# A worked search: volume per atom across crystals that contain platinum

Among 8 crystals that contain platinum, we look for a volume per atom of 27.20 Å³. Anything within 0.50 Å³ will do. The volume per atom comes from PBE calculations in GPAW, done for one candidate after another.

Each candidate's mean atomic mass is known in advance. The table gives it:

\begin{tabular}{lr}
\hline
candidate & mean atomic mass (u) \\
\hline
CePtBi (half-Heusler) & 181.39 \\
CoNi2Pt2Si4 (P3m1) & 75.42 \\
Pt2IrTe6 (C2/m) & 149.78 \\
CoPtSi2 (Pmn2\_1) & 77.55 \\
Cu2Pt3 (P-3m1) & 142.47 \\
CrFeNiPt (P4mm) & 90.40 \\
PdPtGe2 (Pmn2\_1) & 111.69 \\
Cu6PtRh (P-6m2) & 84.91 \\
\hline
\end{tabular}

In earlier results for crystals that contain platinum, mean atomic mass and volume per atom mostly rise together. So we pick candidates by their mean atomic mass.

We start with CrFeNiPt. The result is 12.63 Å³.

Since the value is too low, a crystal with a higher mean atomic mass is chosen next. This is CePtBi, with 181.39 u, and it gives 27.06 Å³.

We have found the crystal we were looking for. The search is over.